Determination of the strain along [100] under uniaxial stress at which W4MoN5 (Cm) attains a given density

The density of W4MoN5 (Cm) is to be brought to 14.75 g/cm³, with a tolerance of 0.01 g/cm³, by varying the strain along [100] under uniaxial stress. All values are obtained from PET-MAD-S 1.6 calculations in UPET. The settings at which a calculation may be performed are restricted to -1, 0, +1 and +2 %.

The first run, at 0 %, gives 14.80 g/cm³. It is known that stretching a crystal usually lowers its density. With the current value too high, the setting is therefore moved to +1 %, and 14.75 g/cm³ is obtained. The target of 14.75 g/cm³ is thus met within the tolerance, and the search is complete after two runs.